Here the task is to tune the share of Ta replaced by V until the lattice parameter a of ZrTaCN (P3m1) is 3.063 Å, within 0.005 Å. The runs are done with PBEsol in the unnamed plane-wave code. In this exercise, calculations are limited to 0, 25, 50, 75 and 100 %.

The first run, at 25 %, gives 3.040 Å. We are below the target. To find out which direction helps, we run at 50 % as well, which gives 3.017 Å. Going this way made things worse. On the other side, at 0 %, the result is 3.062 Å. That meets the target of 3.063 Å within the tolerance, and the search ends.